Among 9 crystals that contain calcium, one with a longitudinal speed of sound of 4.41 km/s, within 0.10 km/s, is sought. Candidates are calculated one at a time with PBEsol in the unnamed plane-wave code. Each candidate comes with a known mean atomic mass, listed below.

```
candidate,structure,mean atomic mass (u)
Ba2CaTi3O9,P-3m1,40
CaF2,Pnnm,26
Ca3Ag3As2P,P-6,69
CaCdSi2O6,C2/c,30
CaCuBi,Pnma,104
SrCa,R-3m,64
CaCuN,P6_3/mmc,39
CaPd,CsCl type,73
Ca2Ge,antifluorite,51
```

Among crystals that contain calcium, a higher mean atomic mass mostly goes with lower values of longitudinal speed of sound, according to earlier results. The search uses this. The first candidate is CaCuN, with a longitudinal speed of sound of 5.98 km/s. This is above the target. A candidate with a higher mean atomic mass should help, and SrCa has one, at 64 u. Its result is 3.14 km/s. A linear estimate from the last two results points to a mean atomic mass of about 53 u. The nearest remaining candidate is Ca2Ge, at 51 u, which gives 5.00 km/s. After three runs, the search ends without a match. The mean atomic mass sought lies between 51 u and 64 u, and none of the remaining candidates has a value there. The nearest was Ca2Ge's, at 5.00 km/s.